At which pressure does the change in volume per atom of In2TeS (Ima2) come to −9.05 %, within 0.40 %? I answered this with calculations using r2SCAN in GPAW 26.7.0. Only 1, 2, 3 and 4 GPa can be used as settings.

I started at 2 GPa, which gives −6.61 %. The value is too high. Since one run alone does not indicate the direction, I tried 3 GPa next and obtained −9.14 %. This is within the tolerance of the target, so I stopped the search here.